# How the biaxial strain in the (001) plane can be chosen to give Ba2TiSnO6 (Fm-3m) a set minimum direct gap

Our aim is to find the biaxial strain in the (001) plane at which Ba2TiSnO6 (Fm-3m) has a minimum direct gap of 2.842 eV, within 0.020 eV. To this end we carry out a series of LDA calculations in GPAW. The crystal structures used here had been relaxed beforehand with PBE. The only settings at which we can run the calculation are -2, -1, 0, +1 and +2 %.

The search opens with a run at 0 %, which gives 2.675 eV. That lies below the target. With only one run we do not yet know which way to move, so we add a run at +1 %, which yields 2.552 eV. A straight line through the last two runs reaches the target at about −1.4 %. The nearest available setting is −1 %, which gives 2.765 eV. If we draw a straight line through the last two results, it meets the target at roughly −1.7 %. We therefore run at −2 %, the closest setting available, and obtain 2.855 eV. The result therefore lies close enough to the target of 2.842 eV, and we stop after four runs.